Using PBEsol in VASP, we determined the biaxial strain in the (0001) plane required for the in-plane stress of GaInSb2 (P3m1) to equal -2.1 GPa within 0.2 GPa. Runs are available at -2, -1, +1 and +2 % and at no other settings.

An initial calculation at +1 % returned 1.0 GPa.

The value obtained so far was too high. Since more stretching needs more tensile stress, the next run used -2 %, which gave -2.1 GPa. With this value inside the tolerance, the search was concluded.